The aim is a transverse strain of −0.23 % for CaCu2O2 (I4_1/amd), within 0.05 %. The strain along [110] under uniaxial stress required is searched for with MACE-MPA-0 in MACE. Calculations are available for -1.6, -0.8, +0.8 and +1.6 % only.

The first calculation, at −1.6 %, results in 0.46 %. The result is too high, and a crystal that is stretched in one direction usually shrinks across it. The next setting is therefore +0.8 %, for which −0.22 % is obtained. The target is thus met within the tolerance after two runs.